**Determination of the biaxial strain in the (0001) plane required for a given strain normal to the plane of HfRhGe (P-62m)**

Calculations with PBEsol, carried out in GPAW 26.7.0, are used to find the biaxial strain in the (0001) plane at which HfRhGe (P-62m) has a strain normal to the plane of 2.411 %, to within 0.200 %. At settings other than -2, -1, +1 and +2 %, no runs could be done.

The calculation at +1 % serves as a starting point and gives −1.254 %. The current result is too low, and a crystal that is stretched in a plane usually gets thinner across it. This fixes the side on which the next setting is chosen. At −1 % the calculation gives 1.225 %. A linear estimate from the last two results places the target near −2.0 %. The run is made at −2 %, the closest available setting, and yields 2.331 %. This lies within the tolerance, and the search ends after three runs.

Each of the runs discussed above appears in the table below, in order of execution.

| strain (%) | normal strain (%) |
|---|---|
| 1 | −1.254 |
| −1 | 1.225 |
| −2 | 2.331 |